Calculations with PBE in the unnamed code are used to find a pressure for CdTe (zinc blende). At that setting, the shortest interatomic distance should equal 2.84 Å within 0.01 Å. The choice of setting is limited. A run can be made at -2, -1, 0, 0.9, 2.1, 4.5, 9, 15, 22.5 and 30 GPa only.

The first run, at 15 GPa, gives 2.65 Å.

The current value is too low. We recall that pressure usually brings the atoms closer together. This points to 0 GPa as the next setting, and the calculation gives 2.87 Å.

On a linear estimate, the target lies at about 2.05 GPa. The nearest setting we can use is 2.1 GPa. There the value is 2.82 Å.

A straight line through the two latest results suggests about 1.26 GPa. Since 0.9 GPa is the nearest setting, we run there. It gives 2.84 Å.

The target of 2.84 Å is thus met. The search required four runs.